## Determination of the biaxial strain in the (0001) plane at which Li2TaNbO6 (R3) reaches a target minimum direct gap

Target: minimum direct gap of Li2TaNbO6 (R3) equal to 3.580 eV, tolerance 0.006 eV. Variable: biaxial strain in the (0001) plane. Method: PBEsol. Program: CP2K 2026.2. Runs are available only at the following settings: -2, -1, 0, +1 and +2 %.

First run: setting 0 %, result 3.539 eV. This is below the target. One run does not show in which direction to move, so a second run is made at +2 %. It gives 3.470 eV. A straight line through the last two runs reaches the target at about −1.2 %. The nearest available setting is −1 %, which gives 3.565 eV. Moving further in the same direction, to −2 %, gives 3.584 eV. This meets the target within the tolerance, which concludes the search.

Runs, in chronological order:

```
strain (%)  minimum direct gap (eV)
0                             3.539
2                             3.470
−1                            3.565
−2                            3.584
```